At which biaxial strain in the (0001) plane does the strain normal to the plane of MgTi4O8 (R-3m) reach 0.80 %, within 0.10 %? Calculations with PBEsol in VASP answer this. Runs could be performed at -1.6, -0.8, +0.8 and +1.6 % and at no other settings.

To begin with, a run at -0.8 % gives 0.57 %. The value so far was too low. Since a crystal that is stretched in a plane usually gets thinner across it, the next run moved to -1.6 %, which gave 1.15 %. The search therefore ends without a match. Its closest result is 0.57 %, obtained with -0.8 %. The target of 0.80 % lies between the results for -1.6 % and -0.8 %, and a straight line through them would reach it at roughly -1.12 %.